Finding the pressure that gives Ta4NbVN6 (P-6) the wanted mean nearest-neighbour distance

This search looks for the pressure at which the mean nearest-neighbour distance of Ta4NbVN6 (P-6) hits 2.053 Å to within 0.001 Å, using PBEsol as implemented in VASP. Only 0, 2.5, 5 and 7.5 GPa are available as settings for a run.

The first run, at 0 GPa, gives 2.061 Å.

The current result is too high. It helps to recall that pressure usually brings the atoms closer together. Following that, we moved to 2.5 GPa, with a result of 2.057 Å.

A linear estimate from the last two runs points to about 5.0 GPa. We run at the closest available setting, 5 GPa, and get 2.053 Å.

That is close enough to 2.053 Å to count, so the search ends after three runs.